At which biaxial strain in the (001) plane does the minimum direct gap of GaP (zinc blende) come to 1.742 eV, within 0.020 eV? This was determined from PBEsol calculations performed in GPAW. Runs are available at -1.5, -0.75, 0, +0.75 and +1.5 % and at no other settings.

The first calculation, at +1.5 %, gave 1.625 eV. The result at the limiting setting was too low, which left a single direction open for the search. The value obtained with +0.75 % was 1.747 eV. The result is within the tolerance, and no further runs were needed. In total the search took two runs.